Which of 10 crystals that contain nitrogen has a band gap of 1.01 eV, within 0.10 eV? To find out, the band gap is calculated with rev-vdW-DF2 in VASP 6.6.1 for one candidate at a time. Before these calculations, the structures were relaxed with a different method, LDA. The mean atomic mass of each candidate is already known and is listed in the table below.

```
candidate  structure  mean atomic mass (u)
ZrSi5N8          I-4                 24.55
HfSi5N8          I-4                 30.78
Hf3N4          Fd-3m                 84.50
TiN        rock salt                 30.94
Si5GeN8          I-4                 23.22
InN         wurtzite                 64.41
Ge3N4          Fd-3m                 39.13
TiSi5N8          I-4                 21.45
Sc3In2N5        Immm                 43.45
Zr3N4          Fd-3m                 47.10
```

We know from earlier results that, within crystals that contain nitrogen, a higher mean atomic mass usually comes with a smaller band gap, and we let this guide the choice. Starting with ZrSi5N8, we obtain a band gap of 3.42 eV. To bring the value down, the next candidate is InN, with a higher mean atomic mass, namely 64.41 u. Its result is 0.00 eV. The linear estimate from the last two results is a mean atomic mass of about 52.64 u. Among the remaining crystals, Zr3N4, with 47.10 u, is nearest, and its value is 0.52 eV. A linear estimate based on the last two points places the target at a mean atomic mass of roughly 30.79 u. We therefore calculate HfSi5N8, whose mean atomic mass of 30.78 u is closest, and obtain 3.50 eV. From a straight line through the two latest results, the target should be near a mean atomic mass of 44.42 u. The nearest candidate left is Sc3In2N5, at 43.45 u, with a result of 0.98 eV. This is close enough to the target of 1.01 eV, so this is the crystal we set out to find.